Aim: a crystal among 12 films that contain germanium with a work function of 4.06 eV, within 0.04 eV. Method: PBEsol in GPAW 26.7.0, one candidate at a time.

Before starting, I collect the known mean nearest-neighbour distance of each candidate from earlier calculations in a table.

```
candidate        crystal structure   film  mean nearest-neighbour distance (Å)
Si2GeC(100)                 Pmn2_1  5.1 Å                                 2.00
NiRuGe2(001)                  P2_1  9.5 Å                                 2.38
Sr2Ca2SiGe(100)             Pmn2_1  4.9 Å                                 2.93
RuGe(001)                    P2_13  9.7 Å                                 2.46
Ti2WGe6(001)                  C222  6.7 Å                                 2.63
FeSiGe(010)                   Ima2  5.7 Å                                 2.29
Ge2BiSbTe5(010)                 Cm  9.1 Å                                 2.80
Ni2Ge(010)                    Pnma  3.8 Å                                 2.39
WMoSi3Ge(010)                 Amm2  6.8 Å                                 2.54
HfTiGe2(010)                  Amm2  7.6 Å                                 2.67
Ti2SiGe(11-20)               P-6m2  5.2 Å                                 2.51
TiGe2(001)                    Fddd  8.7 Å                                 2.61
```

Earlier results for films that contain germanium show that those with a larger mean nearest-neighbour distance mostly have a smaller work function. I use this to guide the choice of the next candidate. My first calculation is for HfTiGe2(010). It gives 3.92 eV. The last value is too low. I continue with Ti2WGe6(001), whose mean nearest-neighbour distance of 2.63 Å is smaller, and get 4.08 eV. This crystal is the one I was looking for, so the search ends here.